A wanted Debye temperature sought among crystals of three elements

Calculations with PET-MAD-S 1.6 in UPET are made for one candidate at a time, to find which of 11 crystals of three elements has a Debye temperature of 226.6 K within 20.0 K. For each candidate, the mean nearest-neighbour distance from earlier calculations is shown in the table.

| candidate | structure | mean nearest-neighbour distance (Å) |
|---|---|---|
| K4CdAs2 | R-3m | 2.994 |
| ZrHfB2 | P4/mmm | 2.432 |
| Ru3WO8 | Pmmm | 1.950 |
| Ga2InN3 | Immm | 2.111 |
| TiSiN2 | R-3m | 1.981 |
| In2AsP | P-4m2 | 2.592 |
| InCu2Sb | P-6m2 | 2.596 |
| Hg2SeS | P6_3mc | 2.601 |
| HfNbN2 | P4/mmm | 2.238 |
| Ta2VB6 | R-3m | 1.950 |
| NaLiBr2 | P4/mmm | 2.869 |

It is known from earlier results for crystals of three elements that the Debye temperature is mostly lower when the mean nearest-neighbour distance is larger. The search is directed accordingly.

For K4CdAs2, taken first, the Debye temperature is found to be 158.7 K. This is too low, so a crystal with a smaller mean nearest-neighbour distance is taken next: NaLiBr2, with 2.869 Å. It gives 242.7 K. This crystal is therefore the one sought, and the search is ended.